# Finding a crystal with a chosen maximum zone-centre phonon frequency without LO shift among crystals that contain niobium

Among 13 crystals that contain niobium, one with a maximum zone-centre phonon frequency without LO shift of 357.5 cm⁻¹ (tolerance 20.0 cm⁻¹) is sought. Candidates are calculated one after the other with MACE-MPA-0 in MACE.

The following table lists the mean nearest-neighbour distance of each candidate, taken from earlier calculations.

| candidate | structure | mean nearest-neighbour distance (Å) |
|---|---|---|
| Ta2NbAl6 | C222 | 2.72 |
| Ti3NbO8 | Cm | 1.89 |
| NbAlCo2 | P4/mmm | 2.53 |
| TaNbAl2Fe4 | R-3m | 2.56 |
| BaNb2PbO6 | P4mm | 2.23 |
| ZrHf2NbO8 | Pmm2 | 2.06 |
| Nb2WMo | Pmm2 | 2.77 |
| Nb3Al3C4 | P3m1 | 2.13 |
| HfTiNbN3 | Imm2 | 2.18 |
| Nb3Al4Co3Cu2 | C222 | 2.57 |
| ScTi6Nb | P-6m2 | 2.87 |
| TaNb3Se8 | Cmmm | 2.55 |
| YNbO4 | P-4m2 | 2.14 |

For crystals that contain niobium, previous results indicate that the maximum zone-centre phonon frequency without LO shift is mostly lower where the mean nearest-neighbour distance is larger. This trend is used to choose candidates.

The first candidate is Ta2NbAl6, and its maximum zone-centre phonon frequency without LO shift comes out as 336.9 cm⁻¹.

This is too low, so a crystal with a smaller mean nearest-neighbour distance is next: Nb3Al4Co3Cu2, whose mean nearest-neighbour distance is 2.57 Å. It gives 349.0 cm⁻¹.

This crystal is the one sought, and the search ends with two runs in total.